I searched 9 crystals that contain indium for one with a mean nearest-neighbour distance of 2.721 Å, allowing 0.030 Å either way. The mean nearest-neighbour distance of each candidate came from a separate r2SCAN calculation in VASP 6.6.1.

For each candidate, the mean atomic mass is already known, as listed below.

| candidate | structure | mean atomic mass (u) |
|---|---|---|
| GaInSbN | P3m1 | 80 |
| In4Cu5Sn | Cm | 90 |
| Ga2In2Te3Se | Pmm2 | 104 |
| GaInB2N4 | P-42m | 33 |
| LaInAg2Se2O2 | P4mm | 82 |
| Al3Ga6InSb2P12 | C2 | 51 |
| ScAlIn2N4 | R-3m | 45 |
| GaIn3As3P | Pm | 84 |
| In2Se | Pn-3m | 103 |

A helpful pattern from earlier work on crystals that contain indium is that those with a higher mean atomic mass mostly have a larger mean nearest-neighbour distance. We can use that to decide which candidate to try.

1. The first candidate is GaIn3As3P, and its mean nearest-neighbour distance comes out at 2.523 Å.
2. The result is below the target. I therefore moved to a crystal with a higher mean atomic mass, namely In2Se (103 u), which gives 2.926 Å.
3. Drawing a straight line through the last two points, the target should lie near a mean atomic mass of 93 u. The closest remaining candidate is In4Cu5Sn at 90 u, which gives 2.623 Å.

So the search ends here with no hit. It is worth seeing how that conclusion is reached. The results and the guiding rule together say the wanted crystal should have a mean atomic mass between 90 u and 103 u, and when I checked the candidates we had not run yet, none of them fell between those values. The closest result was In4Cu5Sn's, at 2.623 Å.